Which biaxial strain in the (0001) plane brings the density of Zr2AlC (P6_3/mmc) to 5.49 g/cm³, give or take 0.01 g/cm³? Runs with MACE-MPA-0 in MACE 0.3.16 settle it. The available runs cover -3, -2, -1 and 0 % and nothing in between.

The first run, at 0 %, gives 5.33 g/cm³.

So far the result is too low, and stretching a crystal usually lowers its density. That points the search toward -1 %, where the value becomes 5.40 g/cm³.

A linear estimate from the last two results points to about -2.3 %. We run the nearest available setting, -2 %, and get 5.48 g/cm³.

The value meets the target of 5.49 g/cm³ within the tolerance. The search is complete after three runs.